The maximum zone-centre phonon frequency without LO shift of GaN (zinc blende) is to be brought to 557 cm⁻¹, with a tolerance of 3 cm⁻¹, by varying the biaxial strain in the (001) plane. All values are obtained from PBEsol calculations in VASP 6.6.1. It is assumed that runs are possible at -2.4, -1.2, 0, +1.2 and +2.4 % and at no other settings.

At +1.2 %, the calculation yields 527 cm⁻¹. This is too low, and from a single run the direction of the next step cannot be known. A second run is therefore made at 0 %, giving 533 cm⁻¹. As the previous step was correct in direction but short of the target, the next run is made at -1.2 %, giving 548 cm⁻¹. A straight line through the last two runs reaches the target at about -1.9 %. The nearest available setting is -2.4 %, which gives 563 cm⁻¹. The search is ended without success. Although 557 cm⁻¹ is bracketed by the results for -2.4 % and -1.2 %, both lie outside the tolerance. The best available setting is -2.4 %, with 563 cm⁻¹, while interpolation suggests that the target would be reached at about -1.9 %.